Which of 10 crystals that contain magnesium reaches an effective hole mass of 2.320 mₑ, within 0.100 mₑ? Candidates are calculated one after another with PBE in VASP 6.6.1.

The candidates and their minimum direct gaps, from earlier calculations:

\begin{tabular}{lrr}
\hline
candidate & structure & minimum direct gap (eV) \\
\hline
MgGeO2 & Pm & 1.5 \\
MgPb2Se2S & P-3m1 & 0.7 \\
RbMg2BO3F2 & R32 & 4.8 \\
Mg4Zn3O7 & Imm2 & 2.3 \\
BaMgC2O6 & R-3c & 4.5 \\
Mg3Zn2CdTe6 & P3m1 & 1.1 \\
MgZn5Pb2Te8 & P3m1 & 1.1 \\
MgZn5O6 & P-3m1 & 1.1 \\
MgGeP2 & I-42d & 1.5 \\
MgGeSn2O6 & R3 & 2.1 \\
\hline
\end{tabular}

The choice is guided by earlier results for crystals that contain magnesium: where the minimum direct gap is larger, the effective hole mass is mostly larger as well.

The first candidate is Mg3Zn2CdTe6, with an effective hole mass of 0.340 mₑ.

The result is below target. Next is Mg4Zn3O7, with a larger minimum direct gap of 2.3 eV, giving 2.157 mₑ.

The value is too low. BaMgC2O6, whose minimum direct gap is larger at 4.5 eV, gives 4.418 mₑ.

The results and the guiding rule place the required minimum direct gap between 2.3 eV and 4.5 eV, for a target of 2.320 mₑ. No remaining candidate has a minimum direct gap in that range, so the search ends here. The nearest value obtained was 2.157 mₑ, for Mg4Zn3O7.